# Electron affinity screening across films that contain arsenic

This section searches 10 films that contain arsenic for one with an electron affinity of 3.727 eV to within 0.020 eV, calculating the electron affinity of each candidate in turn with PBE in Quantum ESPRESSO 7.5.

Earlier calculations give the following values of the band gap for the candidates.

| candidate | crystal structure | film | band gap (eV) |
|---|---|---|---|
| AlGaSbAs(11-20) | P3m1 | 4.2 Å | 1.64 |
| In3AsPN(11-20) | P3m1 | 6.1 Å | 0.39 |
| AlGa2As2P(100) | Imm2 | 8.0 Å | 1.16 |
| GaIn2As2P(100) | I-4m2 | 4.2 Å | 1.32 |
| GaIn2As2N(100) | Imm2 | 5.9 Å | 0.66 |
| Ga2AsN(11-20) | R3m | 3.6 Å | 1.89 |
| In2AsP(10-10) | – | 8 Å, P at the surface | 0.97 |
| Ga4As3P(010) | Cm | 10.1 Å | 0.89 |
| AlIn2As2P(010) | Cm | 8.4 Å | 1.26 |
| Ga5SbAs2P2(11-20) | R3m | 4.1 Å | 1.54 |

In earlier results for films that contain arsenic, band gap and electron affinity mostly move in opposite directions, with a larger band gap corresponding to a smaller electron affinity. Candidates are chosen accordingly. The first candidate is AlIn2As2P(010). Its electron affinity comes out as 3.943 eV. This is too high, so a crystal with a larger band gap is next: Ga5SbAs2P2(11-20), with a band gap of 1.54 eV. It gives 3.738 eV. With a deviation from 3.727 eV inside the tolerance, this crystal is the one sought.